For TiSe2 (CdI2 type), the pressure is sought at which a lattice parameter c of 5.741 Å is obtained, with a tolerance of 0.020 Å. All runs were carried out with LDA in GPAW 26.7.0. The set of settings for which runs are possible is limited to 0, 1.5, 3 and 4.5 GPa.

The first calculation, at 1.5 GPa, gives 5.702 Å. It is known that pressure usually shortens the lattice parameters. With the value so far too low, 0 GPa was therefore calculated next, giving 5.781 Å. The target of 5.741 Å lies between the results for 0 GPa and 1.5 GPa, which are neighbouring settings, but neither result is within the tolerance. The closest is 1.5 GPa, with 5.702 Å. Linear interpolation between the two results reaches the target at about 0.8 GPa.